For CdO (rock salt), we search for the share of Cd replaced by Cr that gives a lattice parameter a of 4.774 Å within 0.002 Å. The calculations use MACE-MPA-0 in MACE 0.3.16. Calculations are possible at 0, 6.25, 12.5 and 25 % and at no intermediate or further settings.

A first calculation at 25 % gives 4.723 Å.

A first result below the target at the outermost setting leaves only one direction open. The search therefore turns to 6.25 % and finds 4.757 Å.

This moves toward the target without reaching it, so the next run lies further on, at 0 %. It gives 4.773 Å.

This lies within the tolerance of the target, so the search ends.